Which pressure gives Rb2TaNbO6 (Pmm2) the wanted lattice parameter b

The question was at which pressure the lattice parameter b of Rb2TaNbO6 (Pmm2) reached 5.636 Å, within 0.010 Å. We answered it with r2SCAN calculations in VASP 6.6.1. The answer had to come from runs at 0, 5, 10 and 20 GPa. Those were the only settings allowed.

The search began at 0 GPa, which gave 5.802 Å. The current value was too high. The next step followed from the fact that pressure usually shortens the lattice parameters. We chose 5 GPa. It gave 5.702 Å.

We drew a straight line through the last two results. It hit the target near 8.3 GPa. We ran the closest setting, 10 GPa, and got 5.638 Å. That fell within the tolerance. No further run was needed.